The question was at which strain along [001] under uniaxial stress the uniaxial stress of Ge5SnTe4Se2 (Cm) comes to -1.57 GPa, within 0.10 GPa. We answered it with PET-OMat-S calculations in UPET. Calculations are available only at -2, -1, +1 and +2 %.

The initial run at -1 % resulted in -0.71 GPa. So far the result is too high. It is known that more stretching needs more tensile stress. The search therefore moves to -2 %. There the value is -1.55 GPa. This meets the tolerance. In total, the search required two runs.